The question is at which pressure the minimum direct gap of GaAlSb2 (P-4m2) reaches 0.70 eV, within 0.01 eV. Calculations with PBEsol in VASP 6.6.1 answer it. Calculations are available only at 0, 2, 4 and 6 GPa, so the answer must be chosen from these settings.

The search begins at 2 GPa with a value of 0.62 eV. The value is below the target. As a single point gives no direction, the next run is at 6 GPa, which yields 0.73 eV. A straight line through the last two runs reaches the target near 4.9 GPa. The nearest available setting, 4 GPa, gives 0.70 eV. The target of 0.70 eV is thereby reached within the tolerance, after three runs in total.